We seek a crystal among 15 crystals of space group R3 with a mean nearest-neighbour distance of 2.078 Å, within 0.020 Å. The mean nearest-neighbour distance is computed for one candidate at a time. The calculations use PBE in Quantum ESPRESSO. We already know the mean atomic mass of every candidate. The table lists these values.

```
candidate   mean atomic mass (u)
Li2NbSbO6                   32.5
Ni4Si3Ge                    49.0
LaAl3O6                     31.6
K2BiSbO6                    50.5
NaLiTa2Se6                  86.6
Hf3Si3N8                    52.3
Mn2BiSbO6                   53.7
VCrO3                       30.2
FeNi2PO6                    30.0
CsKPbH6O6                   32.1
Zr6CN3                      60.1
NaLiNb2O6                   31.2
GaInBi2O6                   69.8
YCr2BiO6                    49.8
Sc2FeBiO6                   45.1
```

The choice rests on earlier results for crystals of space group R3. There, a higher mean atomic mass mostly comes with a larger mean nearest-neighbour distance.

We start with Ni4Si3Ge. The result is 2.385 Å. Too high. The next candidate needs a lower mean atomic mass. We take VCrO3, at 30.2 u. The result is 1.963 Å. A straight line through the last two results puts the target at a mean atomic mass of about 35.3 u. Among those left, Li2NbSbO6 comes nearest, at 32.5 u. It gives 1.993 Å. Too low. The next candidate needs a higher mean atomic mass. We take Sc2FeBiO6, at 45.1 u. The result is 2.074 Å. This crystal is the one we were looking for. The search ends.